# Biaxial strain in the (001) plane as a route to a target in-plane stress in PHF2 (P2_12_12_1)

Calculations with r2SCAN+D3(BJ) in VASP 6.6.1 are used to find the biaxial strain in the (001) plane at which PHF2 (P2_12_12_1) has an in-plane stress of −0.766 GPa. A deviation of up to 0.070 GPa is accepted. Only -2, -1, +1 and +2 % are possible as settings for the runs.

The first run, at +1 %, gives 0.306 GPa.

The current result is too high, and more stretching needs more tensile stress. The search therefore continues with −1 %, which gives −0.349 GPa.

A straight line through the last two runs reaches the target at about −2.3 %. The nearest available setting is −2 %, which gives −0.754 GPa.

That lies within the tolerance around the target of −0.766 GPa. The search stops here.